## Effect of share of Rb replaced by Cs on the density of Rb2Se3 (Cmc2_1)

At which share of Rb replaced by Cs does the density of Rb2Se3 (Cmc2_1) reach 4.591 g/cm³, within 0.020 g/cm³? Calculations with PBEsol in ABINIT answer this question. At present, runs can be set up at 0, 25, 50, 75 and 100 % only.

A first run at 25 % results in 4.298 g/cm³.

This is below the target, and one run does not show which way to go, so a second run is made at 50 %. It gives 4.377 g/cm³.

Since the last step did not go far enough, 75 % is tried next, giving 4.489 g/cm³.

From a linear estimate through the last two runs, the target lies at about 98 %. The closest setting, 100 %, gives 4.595 g/cm³.

That is close enough to 4.591 g/cm³, so the search stops after four runs.

For reference, the complete set of runs is tabulated here in chronological order.

```
share replaced (%),density (g/cm³)
25,4.298
50,4.377
75,4.489
100,4.595
```